# The maximum zone-centre phonon frequency without LO shift of Al2Ga3InAs6 (P31m) as a function of biaxial strain in the (0001) plane

The question addressed is which biaxial strain in the (0001) plane brings the maximum zone-centre phonon frequency without LO shift of Al2Ga3InAs6 (P31m) to 353.95 cm⁻¹, within 1.00 cm⁻¹. Answers are obtained from PBEsol calculations carried out in the unnamed plane-wave code. Within this study, a crystal can be evaluated at -0.8, 0, +0.8 and +1.6 % only.

Starting at -0.8 %, one obtains 367.00 cm⁻¹.

The first run lay at the limit of the available settings, and its value is too high. Of the settings left, +0.8 % is taken next. The result is 354.01 cm⁻¹. This agrees with the target of 353.95 cm⁻¹ within the tolerance, and the search ends after two runs.